### Finding the biaxial strain in the (100) plane at which Cu4SiGeTe6 (Cm) reaches a given mean nearest-neighbour distance

At what biaxial strain in the (100) plane does the mean nearest-neighbour distance of Cu4SiGeTe6 (Cm) reach 2.545 Å, to within 0.002 Å? We answer this with calculations using r2SCAN in the unnamed code. In this exercise the calculations can be carried out only at the settings -2.4, -1.6, -0.8 and 0 %, so the answer must be chosen from among these values.

A first calculation at 0 % yields 2.548 Å.

So far the value is too high. Since stretching a crystal usually moves its atoms apart, the next setting should lie on the side that corrects this, and we therefore try -0.8 %, which gives 2.540 Å. The settings -0.8 % and 0 % are neighbours among those available, and the target of 2.545 Å lies between their results, yet neither result falls within the tolerance. The closer of the two is 0 %, with 2.548 Å. A straight line drawn between the two results would reach the target at about -0.30 %.